The aim here is to find the share of N replaced by As at which AlN (wurtzite) has a mean nearest-neighbour distance of 2.053 Å to within 0.030 Å. We address this with PET-OMAD-S in UPET 0.3.1. Runs are available at 0, 16.7, 50, 83.3 and 100 % and at no other settings.

Our first calculation was done at 100 %. It yields 2.456 Å. Because the first run was already at a limit of the range and came out too high, the remaining choices all fall on one side. 83.3 % was next in line and produced 2.225 Å. The result moved toward the target without reaching it, so the next run goes further, to 50 %. It yields 2.044 Å. That result lies within the tolerance, and no further runs were needed. The search took three runs in total. For exactly 2.053 Å, interpolating between the runs gives a setting of about 51.7 %.

The table below lists all of the runs described above, in the order in which they were carried out.

```
share replaced (%)	mean nearest-neighbour distance (Å)
100	2.456
83.3	2.225
50	2.044
```